The aim is to find the biaxial strain in the (001) plane at which the density of states near the Fermi level of SrNb2C2 (P2/m) reaches 0.510 states/eV per atom, within 0.009 states/eV per atom. Calculations with r2SCAN in VASP answer this. The calculations are available only at the following settings: -3, -2, -1 and 0 %.

At 0 %, the result is 0.458 states/eV per atom.

The first run was made at an extreme setting. Its result was too low. This left only the settings on one side as candidates. The next choice was -2 %, which gave 0.536 states/eV per atom.

A linear estimate from the last two results points to about -1.3 %. The run at -1 %, the closest available setting, gives 0.491 states/eV per atom.

The target of 0.510 states/eV per atom is not reached within the tolerance by any available setting. It lies between the results for -2 % and -1 %, which are neighbours in the range. The result for -1 % is nearer, at 0.491 states/eV per atom. A linear estimate puts the target at about -1.4 %.

The complete set of runs is given below in the order of execution.

```
strain (%)  DOS within 0.2 eV of the Fermi level (states/eV per atom)
0                                                               0.458
-2                                                              0.536
-1                                                              0.491
```